### Matching a target maximum zone-centre phonon frequency without LO shift among crystals of space group P-3m1

The aim was to find which of 12 crystals of space group P-3m1 had a maximum zone-centre phonon frequency without LO shift of 254 cm⁻¹, within 20 cm⁻¹. The maximum zone-centre phonon frequency without LO shift was calculated with PBEsol in the unnamed code, one candidate at a time.

The bulk modulus of each candidate was known from earlier calculations and is listed in the table below.

```
candidate   bulk modulus (GPa)
LaIn2N3                 151.68
Ce2ZrS6                  90.24
Y2Se3                    60.76
AlGa2InO6               198.08
Hf2TaC2N                288.04
Ti2RuC2N                299.76
BaSr2Ti3O9              183.97
ZrHf2CN2                267.44
LaMg2Ge2                 57.19
Ge2SnS3                  67.64
Zr2HfN3                 273.24
Pb3SeS2                  57.61
```

Earlier results for crystals of space group P-3m1 had shown that those with a higher bulk modulus mostly had a higher maximum zone-centre phonon frequency without LO shift. This guided the choice of candidates.

The first candidate was LaIn2N3, with a maximum zone-centre phonon frequency without LO shift of 522 cm⁻¹. The value lay above the target. Pb3SeS2, with a lower bulk modulus of 57.61 GPa, was calculated next and gave 228 cm⁻¹. Following a straight line through the two latest results, the target lay at a bulk modulus of about 65.93 GPa. Ge2SnS3, at 67.64 GPa, was the nearest of those left and gave 248 cm⁻¹. This crystal was the one sought, and no further candidates were examined.